The question: which of 8 films that contain titanium has a density of states near the Fermi level of 0.868 states/eV per atom, within 0.020 states/eV per atom? The density of states near the Fermi level is calculated with PBEsol in Quantum ESPRESSO 7.5, for one candidate at a time.

Earlier calculations give the mean nearest-neighbour distance of each candidate. They are listed below.

| candidate | crystal structure | film | mean nearest-neighbour distance (Å) |
|---|---|---|---|
| TiRh2W(110) | P4/mmm | 9.8 Å | 2.5987 |
| TiSi2(100) | Fddd | 4.8 Å | 2.4481 |
| TiSi(001) | Pnma | 14.9 Å | 2.4534 |
| ZrTiSi4(010) | P-1 | 10.0 Å | 2.4730 |
| Ti4NbN5(001) | Immm | 22.6 Å | 2.0704 |
| Ti3Al2(0001) | – | 12 Å, Al at the surface | 2.8222 |
| Ti2Cr3Mo5(010) | – | 11 Å, Ti at the surface | 2.5708 |
| Ti2AlMo(110) | Heusler | 8.9 Å | 2.6424 |

We use a rule from earlier results for films that contain titanium. A larger mean nearest-neighbour distance usually comes with a higher density of states near the Fermi level. This guides the choice.

The first candidate is TiSi2(100). Its density of states near the Fermi level comes out at 0.626 states/eV per atom.

That is too low. So we pick a crystal with a larger mean nearest-neighbour distance: TiRh2W(110), whose mean nearest-neighbour distance is 2.5987 Å. It gives 1.071 states/eV per atom.

The last two results, joined by a straight line, point to a mean nearest-neighbour distance of roughly 2.5300 Å. Next: Ti2Cr3Mo5(010) (2.5708 Å), result 0.859 states/eV per atom.

That matches 0.868 states/eV per atom. The search ends after three runs.